## Ionisation energy across films with (11-20) faces

The question is which of 14 films with (11-20) faces has an ionisation energy of 5.46 eV, within 0.09 eV. I calculated the ionisation energy for one candidate at a time, with vdW-DF-cx in SIESTA 5.4.2. Before these calculations, the structures were relaxed with PBEsol. Each candidate's band gap is known from earlier calculations, as follows:

```
candidate	crystal structure	film	band gap (eV)
GaInSbAs(11-20)	P3m1	4.3 Å	1.570
CdPbSeS(11-20)	R3m	6.1 Å	2.082
Y2SO2(11-20)	P-3m1	5.6 Å	2.068
Hf2TiSi3C6(11-20)	–	10 Å, Ti at the surface	0.542
Li2NbBiO6(11-20)	R-3	5.2 Å	1.118
Ga2PN(11-20)	R3m	5.3 Å	0.697
Al3As2P(11-20)	P3m1	7.9 Å	1.186
LiNbO3(11-20)	R3c	5.1 Å	3.495
Al2Ga3SbAs4(11-20)	R3m	4.1 Å	1.667
Mg3P2(11-20)	P-3m1	12.4 Å	1.052
GaInSb2(11-20)	R3m	8.9 Å	0.717
LiAlS2(11-20)	R3m	7.5 Å	2.488
SnC(11-20)	wurtzite	3.5 Å, H-capped	3.884
SnPbSeS(11-20)	R3m	4.2 Å	1.343
```

Among films with (11-20) faces, a larger band gap mostly goes with a higher ionisation energy. That is what earlier results show. It guided my choice here.

1. The first candidate is Ga2PN(11-20). Its ionisation energy comes out as 5.08 eV.
2. The result is below the target. I moved to a crystal with a larger band gap, Al3As2P(11-20) with 1.186 eV. It comes out at 5.40 eV.

That matches the target of 5.46 eV. The search ends with this crystal, after two runs.